At which biaxial strain in the (0001) plane does the mean nearest-neighbour distance of Te (P3_221) come to 2.9102 Å, within 0.0009 Å? We answer this with PBE+D3(BJ) calculations in VASP. The workflow supports runs at -2, -1, 0, +1 and +2 % and at no other settings.

At -1 %, the first run gives 2.9207 Å. The result is too high, and with just one run the direction is unclear. We therefore try 0 %, which gives 2.9169 Å.

From a straight line through the two latest points, the target should lie near +1.8 %. At +2 %, the nearest available setting, we get 2.9074 Å. The linear estimate from the last two runs is about +1.4 %. The nearest setting we can use is +1 %, and it gives 2.9120 Å. Between +1 % and +2 % the result crosses the target of 2.9102 Å, but there is no setting between them to try, and neither result is within the tolerance. The best we have is +1 %, at 2.9120 Å. A linear estimate puts the crossing near +1.4 %.